Tuning the mean nearest-neighbour distance of Si (Pm-3m) by biaxial strain in the (001) plane

For Si (Pm-3m), the question is which biaxial strain in the (001) plane gives a mean nearest-neighbour distance of 2.496 Å within 0.001 Å. Each run is a PET-MAD-S 1.6 calculation in UPET. The entries for this crystal cover 0, +0.75, +1.5 and +2.25 % and no other settings.

A first calculation at 0 % yields 2.505 Å. Because the first run, at the end of the range, gave too high a value, all remaining candidates lie on one side. The next is +1.5 %, with a result of 2.496 Å. The result lies within the tolerance, and the search stops here.